Screening crystals of two elements by mean nearest-neighbour distance

Among 9 crystals of two elements, which one reaches a mean nearest-neighbour distance of 2.43 Å within 0.03 Å? The mean nearest-neighbour distance is calculated for a single candidate at a time, using r2SCAN in VASP.

The mean atomic mass of each candidate is already known and is listed below.

```
candidate  structure  mean atomic mass (u)
CdS         wurtzite                    72
TiO        NiAs type                    32
Si5C3             Pm                    22
CoAs2           Pa-3                    70
SiSn3            R3m                    96
GaN        rock salt                    42
Sn9C             I-4                   108
Ti3Mo4          C2/m                    75
CaC6           Pm-3m                    16
```

Earlier results for crystals of two elements show that those with a higher mean atomic mass mostly have a larger mean nearest-neighbour distance, and we use this to guide the choice. For the first candidate, Si5C3, the calculation gives 1.84 Å. That is too low, so next comes a crystal with a higher mean atomic mass: Ti3Mo4, whose mean atomic mass is 75 u. It gives 2.67 Å. Drawing a straight line through the last two points, we expect the target at a mean atomic mass of roughly 60 u. CoAs2, with 70 u, is nearest among those left. Its result is 2.37 Å. Since this falls short, the next candidate should have a higher mean atomic mass. We take CdS, with 72 u, and get 2.55 Å. No untried candidate has a mean atomic mass between 70 u and 72 u, which is where the results so far and the search rule place the wanted crystal. The search therefore closes here, after four runs, with CoAs2's 2.37 Å as the closest result.